## Searching crystals of three elements for a crystal with a wanted band gap

Which of 11 crystals of three elements has a band gap of 1.963 eV, within 0.080 eV? We calculate the band gap one candidate at a time with PBE0@PBE in GPAW. Before the calculations, the structures were relaxed using rVV10.

We list the known mean atomic mass for each candidate here.

```
candidate        mean atomic mass (u)
Ge7SnS8 (Cm)                     55.2
Ge3SnI8 (R-3m)                  112.6
ZnSnO2 (P4mm)                    54.0
WMoO6 (Pm)                       47.0
WMoTe4 (Pmma)                   131.7
Ge2SeS (Pmn2_1)                  64.1
AlB5N6 (P-62m)                   13.8
Bi4Se3S3 (Pm)                   116.9
W2Te3Se (P-6m2)                 138.2
W2Te3Se (P3m1)                  138.2
CdSnO2 (P4mm)                    65.8
```

For crystals of three elements, earlier results suggest that the band gap is mostly smaller where the mean atomic mass is higher, and the search follows this trend.

Our first calculation, for W2Te3Se (P3m1), yields 1.774 eV.

Since the value falls short, we try Bi4Se3S3, whose mean atomic mass is lower at 116.9 u. It gives 2.266 eV.

A straight line through the last two results puts the target at a mean atomic mass of about 130.0 u. The closest remaining candidate is WMoTe4 (131.7 u), which gives 1.801 eV.

No crystal matching the target of 1.963 eV was found. Following the search rule, the results point to a mean atomic mass between 116.9 u and 131.7 u, yet no untried candidate lies in that interval. The closest result was for WMoTe4, at 1.801 eV.